## Locating a wanted formation energy among crystals that contain calcium

Among 12 crystals that contain calcium, one with a formation energy of −0.44 eV/atom within 0.10 eV/atom is the goal. We compute the formation energy candidate by candidate with PBE in VASP.

Earlier calculations supply the mean nearest-neighbour distance for all candidates, and the table below lists them.

| candidate | mean nearest-neighbour distance (Å) |
|---|---|
| CaY4CdSe8 (F-43m) | 2.79 |
| CaFeCoBi2 (I-4m2) | 2.83 |
| Ca8Bi3SbO2 (Amm2) | 2.73 |
| SrCaHf2O6 (I-42m) | 2.17 |
| CaMgSn2 (P4/mmm) | 3.29 |
| SrCaTi2O6 (P4mm) | 2.03 |
| BaCaTa2O6 (I-42m) | 2.19 |
| Cs2CaHgF6 (Fm-3m) | 2.48 |
| BaCaCl2F2 (R-3m) | 2.75 |
| BaCaTi2O6 (Fm-3m) | 2.15 |
| KCaCl3 (cubic perovskite) | 2.92 |
| SrCaZr2O6 (Amm2) | 2.12 |

The choice follows a trend from earlier results for crystals that contain calcium: those with a larger mean nearest-neighbour distance mostly have a higher formation energy.

First in line is SrCaHf2O6, with a calculated formation energy of −3.38 eV/atom. That is too low, so the next candidate has a larger mean nearest-neighbour distance: CaMgSn2, at 3.29 Å. It gives −0.41 eV/atom. This matches the target of −0.44 eV/atom, and the search stops after two runs.